The aim is to find the thickness of a film with (001) faces that gives ZrNi (Cmcm) a surface energy of 1.663 J/m², to within 0.004 J/m². Runs with SevenNet-0 in SevenNet 0.13.0 settle the question. Runs are available only at the following settings: 4, 6, 8 and 10 Å.

At 10 Å, the starting point, the result is 1.721 J/m². A first run at the edge of the range gave too high a value. There is nothing further out to try, so the search moves inward to 6 Å, which yields 1.663 J/m². That is within the tolerance of the target, so the search ends after two runs in total.